**Finding a target bulk modulus among crystals that contain calcium**

Which of 14 crystals that contain calcium has a bulk modulus of 111 GPa, within 4 GPa? This is answered by calculating the bulk modulus of one candidate at a time, with PBE in SIESTA 5.4.2. For each candidate, the volume per atom is already known from previous calculations. These values are listed below.

```
candidate          structure  volume per atom (Å³)
CaLa               CsCl type                 39.06
SrCaAsBr              P4/mmm                 30.08
CaCdGeSe3                P-6                 27.75
CaO                rock salt                 14.13
SrCa3             Cu3Au type                 43.05
SrCa4La3               Im-3m                 40.27
CaRuO3      cubic perovskite                 12.08
CaZnO2                 P-6m2                 14.31
BaSrCa2F8               P2/m                 16.04
Ca4Li2CdHg              R-3m                 27.41
Sr3Ca4La               Im-3m                 43.52
Ca3P4                   Fdd2                 22.70
SrCa2La               P4/mmm                 41.68
Ca4Li2CdAg              R-3m                 27.87
```

Within crystals that contain calcium, previous results show an opposite trend between the two properties: as the volume per atom increases, the bulk modulus mostly decreases. The next candidate is chosen with this in mind.

The first candidate is SrCaAsBr, and its bulk modulus comes out as 37 GPa. To bring the result up, the search picks a crystal with a smaller volume per atom: CaRuO3 (12.08 Å³). It gives 170 GPa. A linear estimate from the last two results places the target near a volume per atom of 20.06 Å³. The closest remaining candidate is Ca3P4, at 22.70 Å³. It gives 49 GPa. By a linear estimate from the last two results, the target corresponds to a volume per atom near 17.26 Å³. The closest remaining candidate is BaSrCa2F8 (16.04 Å³), which yields 75 GPa. That is below the target. The next candidate therefore has a smaller volume per atom: CaO, at 14.13 Å³, which gives 110 GPa. It matches the target of 111 GPa, so the search ends here.